This section determines the biaxial strain in the (010) plane for which TiSn3Se4S4 (C2/m) has a density of 4.654 g/cm³, with a tolerance of 0.010 g/cm³. The calculations were done with VASP at the r2SCAN level. Only the settings 0, +1, +2 and +3 % can be run.

At 0 %, the calculated value is 4.785 g/cm³. Given that the present value is too high and that stretching a crystal usually lowers its density, the appropriate next setting is +2 %. It gives 4.647 g/cm³. This meets the target of 4.654 g/cm³ within the tolerance, and the search stops here.